**Effect of strain along [010] under uniaxial stress on the volume per atom of SnS (Cmcm)**

This section determines the strain along [010] under uniaxial stress at which SnS (Cmcm) has a volume per atom of 24.444 Å³, within 0.030 Å³, using rev-vdW-DF2 in VASP 6.6.1. Runs are restricted to -1.6, -0.8, 0, +0.8 and +1.6 %, and no intermediate settings can be computed.

The first run, at 0 %, gives 24.114 Å³.

It is known that stretching a crystal usually gives it more volume. As the current value is too low, the next setting is +1.6 %, and it gives 24.432 Å³.

This lies within the tolerance, and the search ends here.